Runs with PBE in the unnamed code are made on 10 crystals of three elements, one candidate at a time, to find one with a transverse speed of sound of 2.620 km/s to within 0.070 km/s.

For each candidate, the volume per atom from previous calculations is listed below.

| candidate | structure | volume per atom (Å³) |
|---|---|---|
| BaEu3O4 | Pm-3m | 17.70 |
| Ga3InSb4 | Amm2 | 31.62 |
| ZrMnF6 | Fm-3m | 17.93 |
| TaAgO3 | Cmcm | 17.79 |
| Rb2NiO2 | I4/mmm | 23.74 |
| GaInSb2 | R3m | 33.32 |
| Zn3Te2Se | P3m1 | 27.50 |
| Sc4GaN5 | C2/m | 11.18 |
| Al2SbAs | P-4m2 | 26.70 |
| ZrHf5N6 | P-62m | 11.84 |

Earlier results for crystals of three elements show that those with a larger volume per atom mostly have a lower transverse speed of sound, which guides the choice here.

Starting with GaInSb2: 2.052 km/s. Since that is too low, Zn3Te2Se is run next for its smaller volume per atom (27.50 Å³). It gives 2.098 km/s. As the result is below the target, the next candidate should have a smaller volume per atom. Rb2NiO2, at 23.74 Å³, comes out at 1.781 km/s. Against expectation, Rb2NiO2 lands further from the target. Volume per atom is evidently not the only factor, and the search continues. Since that is too low, BaEu3O4 is run next for its smaller volume per atom (17.70 Å³). It gives 2.605 km/s. This crystal is the one sought, and the search ends.